Which of 13 films with (110) faces has an electron affinity of 3.8 eV, within 0.1 eV? To answer this, the electron affinity is calculated for one candidate at a time with revTPSS in VASP. The geometries come from an earlier relaxation with PBEsol.

Each candidate's band gap, from earlier calculations, appears in the table below.

```
candidate,crystal structure,film,band gap (eV)
Zn5Se3O2(110),–,"10 Å, O at the surface",0.60
In2TeS(110),Pmn2_1,7.8 Å,0.87
LaSO(110),Cmce,8.0 Å,2.16
CuBS2(110),I-42d,7.0 Å,1.50
Si(110),diamond,"11.5 Å, H-capped",0.94
SiGeO4(110),C222_1,10.0 Å,3.98
Hg5Te3Se2(110),–,"12 Å, Se at the surface",0.33
Rb2Ag5Br7(110),–,"14 Å, Rb at the surface",1.00
NaSi2N3(110),Cmc2_1,9.5 Å,3.23
CsKSe(110),half-Heusler,8.5 Å,1.89
ZnSe(110),–,"8 Å, Se at the surface",2.17
HgTe(110),–,"12 Å, Te at the surface",0.52
Zn2SeO(110),–,"8 Å, O at the surface",0.68
```

Guided by earlier results for films with (110) faces, in which a larger band gap mostly came with a smaller electron affinity, the search picks its candidates accordingly.

First in line is LaSO(110). Its calculated electron affinity is 1.5 eV. Since the result falls short of the target, the next candidate is HgTe(110), with a smaller band gap of 0.52 eV. Its result is 4.3 eV. A linear estimate puts the target at a band gap of about 0.81 eV. Of the remaining crystals, In2TeS(110) is nearest, at 0.87 eV, and it yields 4.6 eV. For In2TeS(110), the result departs from the target instead of approaching it, so the band gap alone does not decide the outcome. The search goes on. A larger band gap is needed after this high result, and CsKSe(110), at 1.89 eV, is calculated next, giving 1.5 eV. According to a linear estimate from the last two results, the target corresponds to a band gap of about 1.13 eV. The nearest remaining candidate is Rb2Ag5Br7(110), at 1.00 eV, which yields 0.9 eV. With Rb2Ag5Br7(110), the value moves away from the target despite the rule of thumb, so the band gap cannot be all that counts. The search proceeds. A smaller band gap is needed after this low result, and Si(110), at 0.94 eV, is calculated next, giving 3.8 eV. This crystal is therefore the one sought, and the search ends.